This search looks for the biaxial strain in the (100) plane that brings the in-plane stress of GaInSbAs (Pmm2) to 2.4 GPa. A deviation of up to 0.3 GPa is accepted. All runs use PET-MAD-S 1.6 in UPET. The set of possible settings was limited to -2.4, -1.2, +1.2 and +2.4 %.

The starting point is -1.2 %. It gives -1.3 GPa.

The value obtained so far is too low. Since more stretching needs more tensile stress, the search moves to +2.4 %. This run gives 2.4 GPa.

The result is within the tolerance. No further runs are needed.